At which pressure does the volume per atom of Co2Ir (P3m1) reach 12.255 Å³, within 0.010 Å³? Calculations with SevenNet-0 in SevenNet answer this. The search is limited to the settings 0, 1.5, 3 and 6 GPa, since runs are possible there and nowhere else.

The search starts at 3 GPa. The result is 12.185 Å³. The current result is too low, and pressure lowers the volume per atom. The search therefore continues with 0 GPa, which gives 12.328 Å³. A straight line through the last two runs reaches the target at about 1.5 GPa. The nearest available setting is 1.5 GPa, which gives 12.254 Å³. This result is close enough to the target, so no further run is needed.